Here's the question. At what pressure does the mean nearest-neighbour distance of CoRuSi4 (R-3m) reach 2.3142 Å, within 0.0010 Å? We answer it with MACE-MPA-0 calculations in MACE. The choices are 0, 1.5, 3, 4.5 and 6 GPa. Those are the only settings we can run.

We start at 0 GPa. That gives 2.3333 Å. Right now we are too high. Here is the physics: pressure usually brings the atoms closer together. That points to 3 GPa. The result is 2.3202 Å. Put a straight line through those two points. The target sits at roughly 4.4 GPa. We run 4.5 GPa, the nearest setting, and get 2.3141 Å. Target met. At 4.5 GPa the result is 2.3141 Å, after three runs in total.